In this example, the question is at which biaxial strain in the (10-10) plane the in-plane stress of Zn2GeSnO6 (R3) reaches 10.4 GPa, within 1.0 GPa. To answer it, we run calculations with rigid-ion Morse in LAMMPS. You cannot pick any value you like here. Runs are possible at -3, -1.5, +1.5 and +3 %, and at no other settings.

To begin, a run at −3 % yields −12.9 GPa. So far the value is too low. Since more stretching needs more tensile stress, the next setting should lie on the side this points to, so we try −1.5 %. It gives −6.2 GPa. Since the last step helped but did not go far enough, we continue to +3 %, which yields 10.8 GPa. Since this lies within the tolerance, no further runs are needed.